Locating a target mean nearest-neighbour distance within a set of crystals that contain barium

The aim was to identify, among 13 crystals that contain barium, a crystal whose mean nearest-neighbour distance is 2.644 Å to within 0.030 Å, with each candidate calculated in turn by PBE in CP2K. For every candidate, the mean atomic mass was available beforehand and is given below.

<table>
<tr><th>candidate</th><th>structure</th><th>mean atomic mass (u)</th></tr>
<tr><td>BaBiO3</td><td>C2/m</td><td>79</td></tr>
<tr><td>BaTiTe3</td><td>P6_3/mmc</td><td>114</td></tr>
<tr><td>BaSrRu2O6</td><td>Amm2</td><td>52</td></tr>
<tr><td>BaVO3</td><td>cubic perovskite</td><td>47</td></tr>
<tr><td>Ba3SrZr4O12</td><td>Pm</td><td>53</td></tr>
<tr><td>Ba2ZnS3</td><td>Pnma</td><td>73</td></tr>
<tr><td>BaSrO2</td><td>P4/mmm</td><td>64</td></tr>
<tr><td>Ba2HfTiSe6</td><td>Fm-3m</td><td>97</td></tr>
<tr><td>BaSrCuTeO2</td><td>P4/mmm</td><td>75</td></tr>
<tr><td>Ba2CaHf3O9</td><td>Amm2</td><td>66</td></tr>
<tr><td>BaTa3O6</td><td>R3m</td><td>78</td></tr>
<tr><td>BaPd2P2</td><td>P4/mmm</td><td>82</td></tr>
<tr><td>BaTiO3</td><td>P4mm</td><td>47</td></tr>
</table>

For crystals that contain barium, earlier results indicate that the mean nearest-neighbour distance is mostly larger where the mean atomic mass is higher. We use this to guide the choice. The search starts with BaVO3, which yields a mean nearest-neighbour distance of 2.156 Å. As the result is too low, BaTa3O6 was taken next because of its higher mean atomic mass, 78 u, and it gives 2.121 Å. This result for BaTa3O6 goes against the rule of thumb, moving away from the target, and so the mean atomic mass cannot be all that matters. Since the result falls short of the target, we moved to a higher mean atomic mass and calculated BaTiTe3 (114 u), obtaining 3.002 Å. On a linear estimate, the target should be met at a mean atomic mass near 99 u. Ba2HfTiSe6, with a mean atomic mass of 97 u, is the nearest of the remaining crystals and gives 2.780 Å. On a linear estimate from the two most recent results, the target corresponds to a mean atomic mass near 87 u. The closest remaining candidate is BaPd2P2, at 82 u. Its result is 2.658 Å. The search therefore ends with this crystal, which is the one that was sought.